The goal is a maximum zone-centre phonon frequency without LO shift of 200 cm⁻¹ for GeSn3 (P-4m2), within 1 cm⁻¹. We look for the biaxial strain in the (001) plane that gives it. The runs use PBE in the unnamed plane-wave code. Nothing between the listed points is computed. The available settings are -2.4, -1.6, -0.8 and 0 %.

The search begins at -2.4 %, which gives 206 cm⁻¹.

With the extreme setting yielding an excessive value in the first run, the remaining candidates all lie on a single side. The subsequent calculation at -0.8 % returns 200 cm⁻¹. This meets the target 200 cm⁻¹ within the tolerance. No more runs are needed.